A target volume per atom among crystals of space group I4/mmm

Among 14 crystals of space group I4/mmm, the aim is to find one with a volume per atom of 13.88 Å³, within 0.50 Å³, by calculating the volume per atom with PET-MAD-S 1.6 in UPET for one candidate after another.

Listed below is the mean atomic mass of every candidate, which is known in advance.

```
candidate   mean atomic mass (u)
AgSn2                     115.10
Y2Sc3N5                    38.27
Hf2Zn                     140.79
ZnAl2O4                    26.19
Ti2Nb2CN3                  41.95
K2PdF4                     37.23
La2YO2                     79.74
Zr2N2O                     45.29
V3Pd2                      73.13
Ga2InN3                    49.38
CaMg2Sn2S5                 48.64
ZrHf2CN2                   81.37
TiSi2                      34.68
Nb3Au2                    134.53
```

Among crystals of space group I4/mmm, a higher mean atomic mass has mostly gone with a larger volume per atom in earlier results, and this guides the search.

1. For Zr2N2O, the first candidate, the result is 17.79 Å³.
2. Too high a result calls for a lower mean atomic mass, and ZnAl2O4, with 26.19 u, gives 10.37 Å³.
3. On a straight line through the two latest results, the target lies near a mean atomic mass of 35.23 u. Among the remaining candidates, TiSi2 (34.68 u) is closest and yields 14.08 Å³.

So TiSi2, with 14.08 Å³, is the crystal sought, found after three runs.